# Searching crystals of three elements for a given density

Using PBEsol+D3 in SIESTA, we calculate the density of 14 crystals of three elements one after the other until one reaches 2.691 g/cm³ within 0.100 g/cm³. For every candidate the mean atomic mass is already known. The table gives it.

| candidate | structure | mean atomic mass (u) |
|---|---|---|
| K3BrCl2 | P-3m1 | 44.68 |
| MgZn7O8 | R3m | 38.12 |
| MgZn2O3 | Imm2 | 33.84 |
| NaMgF3 | Cmcm | 20.86 |
| Mg5ZnS6 | Cmmm | 31.61 |
| Cs3BrCl2 | P-3m1 | 91.59 |
| InCuSe2 | I-42d | 84.08 |
| NaNO2 | Imm2 | 17.25 |
| Al5InP6 | P31m | 36.30 |
| MgB2Cl8 | P-3m1 | 29.96 |
| NaClO3 | P2_1/m | 21.29 |
| Ga3SbP2 | Imm2 | 65.48 |
| Al2InSb3 | P3m1 | 89.01 |
| CdCO3 | R-3c | 34.48 |

Among crystals of three elements, a higher mean atomic mass mostly goes with a higher density, as earlier results show. The search uses this relation to choose its candidates. For Ga3SbP2, our first candidate, the calculation yields 4.808 g/cm³. Since the result exceeds the target, the next candidate has a lower mean atomic mass. We take NaClO3 (21.29 u) and find 2.689 g/cm³. Here the result agrees with the target of 2.691 g/cm³, which identifies this crystal as the one sought.